Reaching a target volume per atom in Ge2SnO6 (C2) by adjusting the biaxial strain in the (010) plane

The target is a volume per atom of 14.28 Å³ for Ge2SnO6 (C2), with a tolerance of 0.04 Å³. Runs with PBEsol in GPAW are made at different values of the biaxial strain in the (010) plane until it is met. Runs can be carried out at -2, -1, 0, +1 and +2 %, and at no other setting.

Starting at 0 %, the calculation returns 14.66 Å³. The value so far is too high. It is known that stretching a crystal usually gives it more volume. The next run therefore uses -2 %, which gives 14.26 Å³. The target of 14.28 Å³ is thus met within the tolerance. The search ends after two runs.